At which strain along [010] under uniaxial stress does the transverse strain of Cr2Mo2C3 (C2/m) hit −0.362 %, within 0.040 %? We find out by running PBEsol calculations in Quantum ESPRESSO. For this study, runs are limited to -1.5, -0.75, +0.75 and +1.5 %, with nothing in between.

The first run, at +0.75 %, gives −0.176 %. So far the result is too high. We know that a crystal that is stretched in one direction usually shrinks across it, so that points to +1.5 % as the next setting. It gives −0.367 %. Good enough: it is inside the tolerance band around −0.362 %, so no further runs are needed.